Among 9 crystals of space group P4/mmm, a crystal with a mean nearest-neighbour distance of 2.60 Å, within 0.03 Å, is sought. Candidates are calculated one after the other with rVV10 in the unnamed plane-wave code. The mean atomic mass of each candidate is already known and is listed below.

| candidate | mean atomic mass (u) |
|---|---|
| CdGeS2 | 62 |
| Ca2TiRuO6 | 33 |
| Ti2ZnPd | 67 |
| Ba2TiRuO6 | 52 |
| Sr2TiRuO6 | 42 |
| Y2InCu | 89 |
| ZnFe2Pd | 71 |
| TiInP2 | 56 |
| ZnCdO2 | 52 |

Earlier results for crystals of space group P4/mmm show that those with a higher mean atomic mass mostly have a larger mean nearest-neighbour distance. This trend is used to guide the choice of candidates. A first calculation was made for Ba2TiRuO6, giving 2.17 Å. The value is too low. The search moves to a higher mean atomic mass. For ZnFe2Pd, with 71 u, the result is 2.61 Å. With this result, the crystal sought is identified, and the search is stopped.